# Finding a crystal with a given volume per atom among crystals of three elements

The task: find one of 11 crystals of three elements whose volume per atom is 13.50 Å³, within 0.60 Å³. We calculate candidates one by one with PBE in VASP. We already know the mean atomic mass for each candidate:

```
candidate  structure  mean atomic mass (u)
Pb6S5O          C2/m                 118.3
TiAl4W          F222                  56.6
Hf5FeSb2      I4/mcm                 149.0
HfSi7C8         P3m1                  29.4
Rb2SnI6        Fm-3m                 116.8
Ca2Cr6P5      I4/mmm                  42.1
La2InCu2      P4/mbm                 103.9
LiInSe        P4/mmm                  66.9
Si4Ge5Sn        Imm2                  59.4
NbV4C5        I4/mmm                  35.7
Sr2Bi2O5      P2_1/c                  74.8
```

For crystals of three elements, earlier results link the two properties: when the mean atomic mass is higher, the volume per atom is mostly larger. We choose candidates with this in mind.

Pb6S5O goes first. It gives 25.37 Å³. Too high. Sr2Bi2O5 has a lower mean atomic mass, 74.8 u. Its result is 17.96 Å³. A straight line through the two latest results points to a mean atomic mass near 48.6 u. The remaining candidate closest to this is Ca2Cr6P5 (42.1 u). The calculation yields 15.45 Å³. This is too high. So we pick a crystal with a lower mean atomic mass: NbV4C5, with 35.7 u. It gives 9.54 Å³. We stop the search after four runs. The results and the rule behind the search say that the wanted crystal should have a mean atomic mass between 35.7 u and 42.1 u. None of the untried candidates lies there. Among the crystals tried, Ca2Cr6P5 comes closest, at 15.45 Å³.